### Which strain along [100] under uniaxial stress gives NbOsO4 (Cmmm) the volume per atom we want?

I want the volume per atom of NbOsO4 (Cmmm) to come to 11.25 Å³, within 0.01 Å³, and I search for the strain along [100] under uniaxial stress that achieves this with r2SCAN calculations in the unnamed code. You can choose among -1, 0, +1 and +2 %, since these are the settings at which runs can be done.

At 0 %, the first result is 11.28 Å³.

The current result is too high. I use the fact that stretching a crystal usually gives it more volume to choose the side, and run −1 %. The result is 11.25 Å³. That is within the tolerance, which ends the search.